Finding the thickness of a film with (001) faces that gives Pt2Ir (Immm) the desired work function

This section follows a search for the thickness of a film with (001) faces that brings the work function of Pt2Ir (Immm) to 5.47 eV, with a tolerance of 0.01 eV, based on PBE runs in Quantum ESPRESSO. Runs are available at 4.2, 8.3, 12.5 and 16.7 Å and at no other settings, which means the setting in question can only be one of these.

At 16.7 Å, the first value obtained is 5.35 eV. With the first run placed at an extreme setting and its result too low, the remaining choices all lay on one side of it. The search therefore continued with 8.3 Å, and the result there was 5.44 eV. Continuing in the same direction, the next run at 4.2 Å gives 5.47 eV. That is close enough to 5.47 eV to fall within the tolerance, and no further runs were needed.